# Finding the biaxial strain in the (010) plane that gives VS (Pnma) the wanted Sommerfeld coefficient

The goal is a Sommerfeld coefficient of 3.236 mJ/(K²·mol of atoms), within 0.040 mJ/(K²·mol of atoms), for VS (Pnma). The setting to adjust is the biaxial strain in the (010) plane, and each run uses PBEsol+DMFT in w2dynamics 1.1.5 on the bands of Quantum ESPRESSO 7.5. The crystal structures were relaxed beforehand with r2SCAN, a different method from the one used for these values. The calculations assume a paramagnet at 600 K. For this exercise, the available settings are limited to -2.4, -1.6, -0.8 and 0 %.

Starting at -0.8 %, the result is 3.549 mJ/(K²·mol of atoms).

At this point the result is too high, but one run cannot show the direction. A second run at 0 % yields 3.823 mJ/(K²·mol of atoms).

The last two runs, joined by a straight line, point to about -1.71 %. At -1.6 %, the nearest setting available, the result is 3.242 mJ/(K²·mol of atoms).

The target of 3.236 mJ/(K²·mol of atoms) is now met within the tolerance, and the search is complete.